At which thickness of a film with (110) faces does the density of states near the Fermi level of MnAu2 (I4/mmm) reach 0.520 states/eV per atom, within 0.006 states/eV per atom? Calculations with PBEsol in GPAW 26.7.0 can answer this. Runs were possible at a fixed set of settings only. These were 4.7, 7.1, 9.4 and 11.8 Å.

The first run is at 11.8 Å. It gives 0.452 states/eV per atom. With 7.1 Å, the value is 0.519 states/eV per atom. This setting comes next because the first run, at one end of the range, gave a value that was too low. Only one side was left to try. That meets the target of 0.520 states/eV per atom, so the search is over.